We have 12 crystals of four elements and want one with a volume per atom of 9.60 Å³, within 0.40 Å³. The volume per atom is calculated for one candidate at a time, with LDA using the unnamed plane-wave code.

The mean atomic mass is already known for every candidate and is listed in the table below.

| candidate | mean atomic mass (u) |
|---|---|
| TiMo3C2N2 (P-3m1) | 48.47 |
| NiCu7Ag2Pd2 (Pmm2) | 77.67 |
| RbVMnO6 (Imma) | 31.93 |
| SrCaSn2O6 (I-42m) | 46.11 |
| Re2TeSe2S (P3m1) | 115.00 |
| MgZn3Sn2Se6 (P31m) | 77.64 |
| Ga2In2N3F3 (R3) | 46.81 |
| In2CdSnO6 (P-6m2) | 55.68 |
| ScAl2GaO6 (R3) | 26.46 |
| Y2ScGaN4 (R-3m) | 43.56 |
| Ba2PbBiO6 (C2/m) | 78.68 |
| MgZn3Be2Se6 (P31m) | 59.36 |

Since earlier results for crystals of four elements show that a higher mean atomic mass mostly goes with a larger volume per atom, we can use the mean atomic mass to guide the choice.

Our first choice is Re2TeSe2S, and its volume per atom turns out to be 19.41 Å³.

Too high. MgZn3Be2Se6, with a lower mean atomic mass of 59.36 u, comes next. It yields 20.27 Å³.

Contrary to the rule of thumb, MgZn3Be2Se6 takes us further from the target. This shows that the mean atomic mass is not the only thing that matters, and we go on. Next, with a lower mean atomic mass: ScAl2GaO6 (26.46 u), giving 9.29 Å³.

This matches the target within the tolerance, so this crystal is the one we were looking for.